Calculations with AM05 in VASP, made for one candidate at a time, are used to identify which of 12 crystals that contain gallium has a band gap of 1.9 eV, within 0.1 eV.

The following table lists the volume per atom of each candidate, known from earlier calculations.

```
candidate     structure  volume per atom (Å³)
Sc2GaInN4          Cmmm                 11.16
Al3GaAs2P2          R3m                 21.66
Y3GaN4             R-3m                 13.04
GaN         zinc blende                 11.35
ScGaB2N4           Amm2                  8.94
NbGaO4            P-4m2                 10.19
AlGa2As3          I-4m2                 22.88
Ga4In            P4/nbm                 20.24
Mg4GaRe           F-43m                 17.95
GaCuO2         P6_3/mmc                 10.96
Li4GaIn2As         R-3m                 17.28
ZnGa2Ni           P-3m1                 15.44
```

Earlier results for crystals that contain gallium show that those with a larger volume per atom mostly have a smaller band gap, and this guides the choice.

First in line is ZnGa2Ni. Its calculated band gap is 0.0 eV.

This is too low, so a crystal with a smaller volume per atom comes next: ScGaB2N4, whose volume per atom is 8.94 Å³. It gives 1.9 eV.

The target is met by ScGaB2N4, which gives 1.9 eV. In total, two runs were needed.